### Picking one of the films with (010) faces by its minimum direct gap

Among 9 films with (010) faces, I looked for one with a minimum direct gap of 0.97 eV to within 0.08 eV. The calculations were done with r2SCAN in VASP, one candidate at a time. From earlier calculations, the mean nearest-neighbour distance of each candidate is already known. Here they are:

\begin{tabular}{lrrr}
\hline
candidate & crystal structure & film & mean nearest-neighbour distance (Å) \\
\hline
PbTe(010) & NiAs type & 7.7 Å & 3.08 \\
CuAgS(010) & Pnma & 4.0 Å & 2.24 \\
AlGa2As3(010) & Imm2 & 18.1 Å & 2.44 \\
PbSO3(010) & P2\_1/m & 8.1 Å & 1.73 \\
Zn5Te4Se(010) & Cm & 6.4 Å & 2.53 \\
Pb3TeSe2(010) & C2/c & 19.8 Å & 3.02 \\
HfTiS4(010) & Pc & 18.6 Å & 2.41 \\
CaCl2(010) & Pnnm & 12.8 Å & 2.71 \\
K4HfCS6(010) & Imm2 & 5.7 Å & 2.38 \\
\hline
\end{tabular}

In earlier results for films with (010) faces, the ones with a larger mean nearest-neighbour distance were mostly the ones whose minimum direct gap was smaller, and that guided the order of the search.

1. Starting with PbSO3(010), the result was 2.98 eV.
2. The value is too high, so the next choice was CuAgS(010), whose mean nearest-neighbour distance is larger at 2.24 Å. It came out at 2.69 eV.
3. The result lies above the target. The next candidate was CaCl2(010), with a larger mean nearest-neighbour distance of 2.71 Å, and it gave 6.01 eV.
4. The result for CaCl2(010) did not follow the rule of thumb and moved away from the target. The mean nearest-neighbour distance is clearly not the only thing that matters, so I kept going. Since the result is above the target, I moved to a larger mean nearest-neighbour distance and took PbTe(010) (3.08 Å), which gave 0.97 eV.

That matches the target of 0.97 eV within the tolerance, so this is the crystal I was looking for. It took four runs to find it.